Using TASK in GPAW, we calculate the band gap of Pb2SeS (R-3m) at several settings of the biaxial strain in the (0001) plane, looking for the one that gives 1.47 eV within 0.02 eV. Before these calculations, the crystal structures had been relaxed with a different method, PBE. Runs are available at 0, +1.5, +3 and +4.5 % and at no other settings.

The first run, at +1.5 %, gives 1.33 eV. This falls short of the target. To find out which way to move, we make a second run at +3 %, which gives 1.18 eV. Drawing a straight line through the last two results, we expect the target near +0.1 %. We run at 0 %, the closest setting we can use, and get 1.46 eV. This is within the tolerance of the target, so the search ends here after three runs.